Finding the biaxial strain in the (110) plane at which HfN (rock salt) reaches a target Fermi velocity

Using CP2K 2026.2 with PBE, we search for the biaxial strain in the (110) plane that gives HfN (rock salt) a Fermi velocity of 11.102 ×10⁵ m/s, accepting any result within 0.010 ×10⁵ m/s of this value. The setup permits computations at -1.2, 0, +1.2 and +2.4 %, and no further settings are included in the series.

A first calculation at 0 % gives a value of 11.073 ×10⁵ m/s. The first value is below the target, and to learn which direction to take, we perform a second run at +1.2 %, where the result is 10.834 ×10⁵ m/s. Because the change took the value further from the target, the search turns to -1.2 %, on the other side, which yields 11.100 ×10⁵ m/s. Since this falls inside the tolerance, the search ends, after three runs in total.